# Exercise: screening crystals that contain nickel for a chosen density of states near the Fermi level

Using PBEsol in FLEUR MaX-R8.1, I calculate the density of states near the Fermi level of 8 crystals that contain nickel one by one until one comes to 1.334 states/eV per atom, within 0.030 states/eV per atom.

For each candidate I already have the mean atomic mass, shown in the table below.

```
candidate    structure  mean atomic mass (u)
Mn2Ni3Pt3         P4mm                   109
NiW2            I4/mmm                   142
La2NiO4         I4/mmm                    57
Ni3PtSi4            R3                    60
Fe2Ni3Pd2Pt       Pmm2                    87
Co2NiSi6          Immm                    38
Mn2Ni4HgSi        R-3m                    72
TaCoNiSi2        I-4m2                    71
```

In earlier results for crystals that contain nickel, the mean atomic mass and the density of states near the Fermi level mostly rise together: a higher mean atomic mass usually means a higher density of states near the Fermi level. I let this guide the search.

Starting with Co2NiSi6, I find 0.234 states/eV per atom. This is too low, so I take a crystal with a higher mean atomic mass next: NiW2, whose mean atomic mass is 142 u. It gives 1.341 states/eV per atom. It matches the target of 1.334 states/eV per atom within the tolerance, so this is the crystal I was looking for.